Selecting a crystal by surface energy from among films that contain cadmium

Target: a surface energy of 0.577 J/m², within 0.010 J/m², among 16 films that contain cadmium. Candidates are calculated sequentially with Stillinger-Weber in LAMMPS 22 Jul 2025. For reference, the table below lists the mean nearest-neighbour distance of every candidate, taken from earlier calculations.

| candidate | crystal structure | film | mean nearest-neighbour distance (Å) |
|---|---|---|---|
| Zn4CdSe5(11-20) | R3m | 8.2 Å | 2.47 |
| CdS(110) | zinc blende | 12.5 Å | 2.53 |
| Cd2HgS3(11-20) | P3m1 | 8.3 Å | 2.53 |
| Cd3TeSeS(010) | Imm2 | 8.8 Å | 2.61 |
| ZnCd2Se3(100) | I-4m2 | 8.5 Å | 2.54 |
| Cd5Se2S3(100) | I-4m2 | 8.4 Å | 2.55 |
| Cd5Se4S(100) | Imm2 | 8.7 Å | 2.58 |
| Cd4HgTe4Se(100) | Imm2 | 9.1 Å | 2.73 |
| Cd4HgS5(11-20) | R3m | 8.4 Å | 2.53 |
| CdSe(11-20) | wurtzite | 10.8 Å | 2.62 |
| CdHg2Se2S(100) | Cmc2_1 | 6.4 Å | 2.57 |
| Zn3Cd3TeSe3S2(10-10) | P31m | 12.6 Å | 2.46 |
| Cd3Te2Se(010) | Imm2 | 6.9 Å | 2.69 |
| ZnCd2Se2S(010) | Cm | 8.4 Å | 2.46 |
| ZnCd3Se2S2(010) | Cm | 10.4 Å | 2.47 |
| Zn4CdTe4S(100) | Imm2 | 8.7 Å | 2.55 |

The search draws on a trend seen in earlier results for films that contain cadmium, where a larger mean nearest-neighbour distance mostly comes with a lower surface energy.

We begin with Zn3Cd3TeSe3S2(10-10), which gives 0.862 J/m². As the value exceeds the target, a crystal with a larger mean nearest-neighbour distance is chosen next. This is CdSe(11-20), at 2.62 Å, and the result is 0.781 J/m². The result lies above the target. We therefore move to a larger mean nearest-neighbour distance and try Cd4HgTe4Se(100) (2.73 Å), which gives 0.573 J/m². This crystal meets the target of 0.577 J/m², which concludes the search after three runs.